The search covers 13 crystals that contain nitrogen. Target: a band gap of 1.68 eV, tolerance 0.10 eV. Each candidate is calculated separately with HSE06@PBE in GPAW. Before these calculations, all structures had been relaxed with PBE. Known mean atomic mass for all candidates:

| candidate | structure | mean atomic mass (u) |
|---|---|---|
| Al4GaInN6 | R3 | 31.4 |
| Ga3InN4 | Amm2 | 47.5 |
| Al5InN6 | P3m1 | 27.8 |
| YAl3N4 | P3m1 | 28.2 |
| HfInN2F | P-6m2 | 68.1 |
| Y2AlInN4 | P-4m2 | 47.0 |
| Ge2SiN4 | Pm | 32.8 |
| Cd2SiGeN4 | Pc | 47.7 |
| Al3B5N8 | C2 | 15.4 |
| InAlN2 | Pmc2_1 | 42.5 |
| AlGa7N8 | F-43m | 39.2 |
| Hf5GeN8 | R-3m | 76.9 |
| Ge3N4 | Fd-3m | 39.1 |

Guide for crystals that contain nitrogen: a higher mean atomic mass mostly means a smaller band gap, according to earlier results.

Candidate 1: Ge2SiN4. Result: 4.17 eV.

Since the value exceeds the target, Hf5GeN8 is chosen next for its higher mean atomic mass of 76.9 u. Result: 1.61 eV.

This crystal is the one sought. The search is complete.